We seek, among 10 crystals that contain carbon, a crystal whose elastic constant C11 equals 80 GPa to within 20 GPa, calculating the elastic constant C11 of each candidate in turn with the unnamed plane-wave code using PBE.

For each of the candidates, the formation energy has already been calculated in earlier work, and these values are collected in the table below.

| candidate | structure | formation energy (eV/atom) |
|---|---|---|
| TiZnTeC | R3m | 0.24 |
| Si3Ge2C | P3m1 | 0.33 |
| WC | P6_3mc | 0.47 |
| Sc6Cr2CN | Fm-3m | −0.32 |
| TaNb2C3 | P-6m2 | −0.21 |
| TaVC2 | P4/mmm | −0.53 |
| Ge2Sn3C | P3m1 | 0.48 |
| TaSiC2 | P6_3mc | 0.07 |
| Zr3Ta2C5 | R-3m | −0.86 |
| NbMo3C2N2 | P3m1 | −0.38 |

Since earlier results for crystals that contain carbon show that those with a higher formation energy mostly have a lower elastic constant C11, the formation energy of each candidate offered a guide to where its elastic constant C11 would lie.

Calculated first, Si3Ge2C has an elastic constant C11 of 146 GPa. Because the last value is too high, Ge2Sn3C is chosen next for its higher formation energy of 0.48 eV/atom, yielding 96 GPa. As this result meets the target within the tolerance, this crystal is the one being looked for, and the search was complete after two runs.